Calculations with PBE in the unnamed code are used to find the biaxial strain in the (110) plane at which the strain normal to the plane of ReTe2 (Pa-3) comes to 0.6 %, to within 0.1 %. Calculations are available only at -1.6, -0.8, +0.8 and +1.6 %.

Starting at −1.6 %, the calculation gives 1.2 %. Because a crystal that is stretched in a plane usually gets thinner across it, a value that is too high points to −0.8 % as the next setting. This run gives 0.6 %. With this result inside the tolerance, the search is complete after two runs.